### Search among sheets that contain germanium for a crystal with a given band gap

The aim is to find, among 12 sheets that contain germanium, a crystal whose band gap is within 0.060 eV of 1.395 eV. Each candidate is calculated in turn with PBE+D3(BJ) in GPAW.

Values of mean nearest-neighbour distance for all candidates, taken from earlier calculations, are as follows.

| candidate | form | mean nearest-neighbour distance (Å) |
|---|---|---|
| CrWGe2Te6 | single layer | 2.608 |
| GeSnSe4 | 2 layers | 2.613 |
| GeSeS | turned 180°, Se over S | 2.476 |
| GeSn3Se4S4 | single layer | 2.559 |
| GeP | 3 layers | 2.363 |
| GePbSe2S2 | single layer | 2.520 |
| CdGeI6 | 4 layers | 2.811 |
| GeSnSe2S2 | 3 layers | 2.524 |
| Al2GePbI2 | 2 layers | 2.831 |
| Cr2SiGeTe6 | 2 layers | 2.554 |
| SiGeP2 | single layer | 2.303 |
| MgGeBr6 | 2 layers | 2.534 |

Among sheets that contain germanium, a larger mean nearest-neighbour distance has mostly gone with a smaller band gap in earlier results. The choice is guided by this.

1. The search begins with CrWGe2Te6, with a band gap of 0.000 eV.
2. Since the result is too low, we turn to a smaller mean nearest-neighbour distance and take SiGeP2 (2.303 Å). It gives 1.695 eV.
3. Linearly, the last two results point to a mean nearest-neighbour distance of about 2.357 Å. Among the remaining candidates, GeP (2.363 Å) is closest. It gives 0.550 eV.

The search ended with no match. The guiding rule and the results so far place the mean nearest-neighbour distance of the wanted crystal between 2.303 Å and 2.363 Å. No untried candidate lies in this interval. Closest result: SiGeP2, with 1.695 eV.